The aim is to find the share of S replaced by Se at which the refractive index of WS2 (R3m) reaches 3.48, within 0.01. Calculations with PBE+D3(BJ) in VASP are used to answer this. Only the settings 0, 25, 50, 75 and 100 % were available for the runs.

The first run, at 100 %, gives 3.63. The opening run sat at one end of the available settings, and the value it produced was too high. The remaining candidates all lie on one side, so 50 % comes next. Its result is 3.54.

A linear estimate from the last two results places the target near 17 %, so the next run is at 25 %, the closest available setting. It yields 3.49. This meets the target of 3.48: at 25 %, the value is 3.49, reached after three runs.